Tuning the electronic permittivity of SrTiO3 (cubic perovskite) by biaxial strain in the (001) plane

For SrTiO3 (cubic perovskite), the biaxial strain in the (001) plane is sought at which the electronic permittivity equals 6.245 within a tolerance of 0.005. The electronic permittivity is calculated with PBE using Quantum ESPRESSO. The crystal structures had been relaxed with PBEsol beforehand. Calculations are available only at 0, +1, +2 and +3 %.

Starting at +1 %, the calculation gives 6.258. The value lies above the target, but with only one point the direction in which to proceed is undetermined. A run at +2 % gives 6.288. The change went in the wrong direction, so the search turns to the opposite side. At 0 % the value is 6.234. The results for 0 % and +1 %, two neighbouring settings, enclose the target of 6.245, and no setting between them is available. Neither result is within the tolerance. The closer one is 0 %, with 6.234, and a straight-line estimate reaches the target at about +0.5 %.